We look for the biaxial strain in the (001) plane at which BaO2 (I4/mmm) has a mean nearest-neighbour distance of 1.8821 Å, within 0.0010 Å. All runs use r2SCAN in VASP. At present, runs can be done only at -2.4, -1.2, 0, +1.2 and +2.4 %.

The first run, at 0 %, gives 1.8889 Å. This is too high, and one run does not show which way to go, so a second run follows at -2.4 %. It gives 1.9044 Å. The last two runs, joined by a straight line, point to about +1.1 %. The nearest setting available is +1.2 %, which gives 1.8818 Å. The result meets the target of 1.8821 Å within tolerance, and the search is complete.